In this example we search 8 crystals that contain zirconium for one with a formation energy of -2.34 eV/atom, within 0.08 eV/atom. Each candidate's formation energy is calculated in turn with PBE in GPAW 26.7.0. Here is the mean nearest-neighbour distance of each candidate, as found in earlier calculations.

| candidate | mean nearest-neighbour distance (Å) |
|---|---|
| ZrNiSn (P-62m) | 2.6494 |
| ZrTaAlC3 (C2/c) | 2.2112 |
| ZrWSi2Ge2 (Amm2) | 2.7363 |
| ZrGeO3 (Amm2) | 1.9557 |
| Zr3TiNi4Sn4 (P-43m) | 2.6263 |
| Zr2SiC (Pmm2) | 2.4459 |
| ZrTiSn2O6 (Pmm2) | 2.0029 |
| Zr2HfSiS8 (P-4m2) | 2.4757 |

We can use earlier results for crystals that contain zirconium here: those with a larger mean nearest-neighbour distance mostly have a higher formation energy, so this guides the choice. Our first calculation is for ZrWSi2Ge2, and it gives -0.22 eV/atom. We are above the target, so we go to ZrTiSn2O6, whose mean nearest-neighbour distance is smaller at 2.0029 Å. This gives -2.33 eV/atom. This is within the tolerance, so this crystal is the one we were looking for.